Calculations with PBE in VASP are used to identify which of 10 films with (001) faces that contain arsenic reaches a work function of 4.972 eV, within 0.050 eV. The candidates are treated one at a time. Each candidate's mean nearest-neighbour distance is known from earlier work of this kind and is shown in the following table.

| candidate | crystal structure | film | mean nearest-neighbour distance (Å) |
|---|---|---|---|
| AlAs(001) | rock salt | 15.9 Å | 2.59 |
| BaPtAs(001) | P2_13 | 6.8 Å | 2.69 |
| InAs(001) | rock salt | 11.5 Å | 2.81 |
| YAs(001) | rock salt | 14.6 Å | 2.88 |
| NiAs2(001) | Pa-3 | 11.6 Å | 2.33 |
| CoNiAs2(001) | Pnnm | 12.7 Å | 2.35 |
| Zn2As3I(001) | C2/c | 15.4 Å | 2.52 |
| AlIn2As3(001) | – | 8 Å, In at the surface | 2.65 |
| Mg2CuAgAs2(001) | P-4m2 | 19.9 Å | 2.72 |
| In5As3N2(001) | – | 14 Å, N at the surface | 2.54 |

The choice of candidates is guided by a trend seen in earlier results for films with (001) faces that contain arsenic, in which a larger mean nearest-neighbour distance is mostly accompanied by a smaller work function.

For InAs(001), the first crystal examined, the result is 4.500 eV. The last result lies below the target, which points to a crystal with a smaller mean nearest-neighbour distance. AlIn2As3(001), at 2.65 Å, produces 4.213 eV. The result for AlIn2As3(001) moved away from the target, against the rule of thumb, so the mean nearest-neighbour distance is evidently not all that counts. The search continues. Since the value is too low, the next candidate should have a smaller mean nearest-neighbour distance. CoNiAs2(001), with 2.35 Å, gives 5.005 eV. With this value close to 4.972 eV, the search has found its crystal after three runs.